Selecting from crystals of three elements by formation energy

This example searches 12 crystals of three elements for a formation energy of -0.83 eV/atom, within 0.10 eV/atom. Using VASP 6.6.1 with SOGGA, we calculate the candidates one by one. Each candidate's mean nearest-neighbour distance has been calculated before, and the values are summarised below.

```
candidate         mean nearest-neighbour distance (Å)
TeSeO6 (R-3)                                     1.83
AlWSe4 (Cmmm)                                    2.47
AlWS4 (Cmmm)                                     2.34
ZnCuO2 (P3m1)                                    1.94
Ni5PdGe3 (Amm2)                                  2.36
YAl3O6 (R3)                                      1.90
HfSiO4 (I4_1md)                                  1.81
Ga2AsN (Cm)                                      2.08
Ru2WMo (P4/mmm)                                  2.72
Lu4SeS3 (Pm-3m)                                  2.68
Hf3Ti3Si4 (Amm2)                                 2.55
Hf3SiO8 (Immm)                                   1.91
```

Since earlier results for crystals of three elements show that a larger mean nearest-neighbour distance mostly goes with a higher formation energy, we can use the mean nearest-neighbour distance to guide the choice. First we calculate AlWS4 and obtain -0.56 eV/atom. This is too high, so a crystal with a smaller mean nearest-neighbour distance comes next: ZnCuO2, with 1.94 Å. It gives -0.88 eV/atom. This crystal therefore meets the target, and the search stops after two runs.